One candidate at a time, the Sommerfeld coefficient is calculated with PBEsol+DMFT in w2dynamics until one of 9 crystals that contain silicon gives 1.877 mJ/(K²·mol of atoms) within 0.200 mJ/(K²·mol of atoms). The crystal structures were relaxed beforehand with PBEsol. The DMFT results are for the paramagnetic state at 600 K. Earlier calculations give the following quasiparticle mass enhancement for the candidates.

```
candidate       structure  mass enhancement
LiCo2Si           Heusler             1.375
CdCo6Cu2Si3          Cmmm             1.478
Pd2Si        antifluorite             1.022
TaPdSi               Pnma             1.009
Ni2Si        antifluorite             1.241
HfPdSi               Pnma             1.008
FeSi2              P4/mmm             1.325
Co2ReSi           Heusler             1.432
FeCo3Si2             P3m1             2.242
```

Earlier results for crystals that contain silicon show that a larger quasiparticle mass enhancement mostly goes with a larger Sommerfeld coefficient. This guides the choice of the next candidate.

1. First run on FeSi2: 0.805 mJ/(K²·mol of atoms).
2. Since the value is below the target, Co2ReSi follows, with its larger quasiparticle mass enhancement of 1.432. It gives 5.108 mJ/(K²·mol of atoms).
3. From a linear estimate the target lies at a quasiparticle mass enhancement of about 1.352. LiCo2Si, with 1.375, comes nearest of those left and gives 1.187 mJ/(K²·mol of atoms).

End of search, three runs in total. By the results and the rule used to choose candidates, the quasiparticle mass enhancement sought lies between 1.375 and 1.432. No untried candidate has a quasiparticle mass enhancement in this window. Closest: LiCo2Si, with 1.187 mJ/(K²·mol of atoms).